The aim is to find, among 11 crystals of space group Pmn2_1, one with a mean nearest-neighbour distance of 2.60 Å, to within 0.03 Å. Candidates are calculated one after another with r2SCAN, using VASP.

We already have the mean atomic mass for all candidates, as listed here.

| candidate | mean atomic mass (u) |
|---|---|
| Ti2Pt2SiGe | 97.77 |
| InCoAuBi | 144.93 |
| NiRuSi2 | 53.98 |
| InBAsP | 57.88 |
| Ga2AsCl | 62.45 |
| NbHN | 35.97 |
| GaInSeS | 73.89 |
| Cu3PSe4 | 67.19 |
| ZnCu2GeSe2S2 | 60.90 |
| YTi2AuO6 | 47.76 |
| TiWO5 | 44.53 |

For crystals of space group Pmn2_1, earlier results suggest that mean atomic mass and mean nearest-neighbour distance rise together: a higher mean atomic mass usually means a larger mean nearest-neighbour distance. This is how the candidates are chosen.

The search begins with NiRuSi2, whose mean nearest-neighbour distance is 2.33 Å. Since the value lies below the target, we take GaInSeS, whose mean atomic mass is higher at 73.89 u. Its result is 2.44 Å. The linear estimate from the last two results is a mean atomic mass of about 102.85 u. The closest remaining candidate is Ti2Pt2SiGe (97.77 u). It gives 2.49 Å. The value falls short, so the next choice is InCoAuBi, with a higher mean atomic mass of 144.93 u. It comes out at 2.65 Å. Summary after four runs: the wanted crystal should have a mean atomic mass somewhere between 97.77 u and 144.93 u, going by the results and the rule behind the search. The untried candidates all lie outside this range, so the search ends here. The closest value obtained was 2.65 Å, for InCoAuBi.